Calculations with r2SCAN in GPAW were used to establish at which pressure the volume per atom of Na3YBr6 (Fm-3m) comes to 30.749 Å³, with a tolerance of 0.400 Å³. Calculations are available only at 0, 2, 4 and 6 GPa.

Starting at 0 GPa gave 34.656 Å³. It is known that pressure lowers the volume per atom. Because the current value is too high, 4 GPa was chosen next, and it yielded 29.976 Å³. The target lies between the results at 0 GPa and 4 GPa, so 2 GPa, between the two, was tried next. It gave 31.837 Å³. Between 2 GPa and 4 GPa, two adjacent settings, the target of 30.749 Å³ is crossed, but neither result is close enough to it. The nearest value is 29.976 Å³, for 4 GPa. By linear interpolation, the target would be reached at about 3.2 GPa.

For reference, the runs described above are tabulated below in order of execution.

| pressure (GPa) | volume per atom (Å³) |
|---|---|
| 0 | 34.656 |
| 4 | 29.976 |
| 2 | 31.837 |